Among 10 crystals that contain germanium, we look for an effective electron mass of 0.38 mₑ, to within 0.01 mₑ, running PBE in the unnamed plane-wave code for one candidate after another. The band gap of each candidate is known from earlier calculations, as listed below.

| candidate | structure | band gap (eV) |
|---|---|---|
| SrCaGe | Pnma | 0.458 |
| HfTiGe2O6 | P4/mmm | 1.129 |
| Si2GeSnO8 | Cmmm | 2.198 |
| Ge3PbTeSe3 | Cm | 0.347 |
| Si14GeSn | P-42m | 0.331 |
| SiGe3Sn2N8 | R-3m | 1.470 |
| ScInSiGeO7 | P1 | 3.157 |
| Zn4Si3GeN8 | P1 | 2.593 |
| Cs2RbGe3I9 | P-3m1 | 0.621 |
| Zn6GeO7 | C2/m | 0.937 |

The choice is guided by earlier results for crystals that contain germanium: where the band gap is larger, the effective electron mass is mostly larger too.

A first calculation, for Si2GeSnO8, returns 0.29 mₑ. That is too low, so a crystal with a larger band gap is next: ScInSiGeO7, whose band gap is 3.157 eV. It gives 0.44 mₑ. From the last two results, a straight line points to a band gap near 2.773 eV. Running Zn4Si3GeN8, at 2.593 eV, gives 0.29 mₑ. Outcome: no crystal found. The results and the guiding rule point to a band gap between 2.593 eV and 3.157 eV for the wanted crystal, with 0.38 mₑ as the aim, yet no untried candidate lies in that interval. Runs made: three runs. Closest result: 0.44 mₑ, for ScInSiGeO7.